# Picking a crystal from crystals of four elements by its band gap

I looked for a crystal among 12 crystals of four elements with a band gap of 1.343 eV, give or take 0.090 eV. Each candidate was calculated in turn with GLLB-SC in GPAW. All structures come from an earlier relaxation with rVV10. The table below lists the mean atomic mass of each candidate, which was already known.

\begin{tabular}{lr}
\hline
candidate & mean atomic mass (u) \\
\hline
GePbI2Br2 (P2/m) & 115.6 \\
GeBiSbTe4 (R3m) & 130.5 \\
Ge2SnPbSe4 (Pm) & 98.4 \\
ScGe2SbTe5 (P3m1) & 105.6 \\
WMoTe3S (P3m1) & 115.8 \\
Ge2SnPbS4 (Pm) & 74.9 \\
Ge4Sn4Te9S3 (P1) & 100.5 \\
MgGe2SnO4 (P4mm) & 44.0 \\
GeSnSeS (Pm) & 75.6 \\
SnBiSbS4 (R3m) & 82.5 \\
SnPb3TeSe3 (Pm) & 138.1 \\
GeBi2Sb2Se7 (P3m1) & 107.2 \\
\hline
\end{tabular}

I chose the next candidate using a trend from earlier results for crystals of four elements: where the mean atomic mass is higher, the band gap is mostly smaller. I began with SnBiSbS4 and got 1.077 eV. Below the target, so I went to a lower mean atomic mass. Ge2SnPbS4 (74.9 u) gives 1.928 eV. Drawing a straight line through the last two results points to a mean atomic mass near 80.1 u. I ran GeSnSeS, with 75.6 u, and got 1.288 eV. This crystal is the match, and the search is finished after three runs.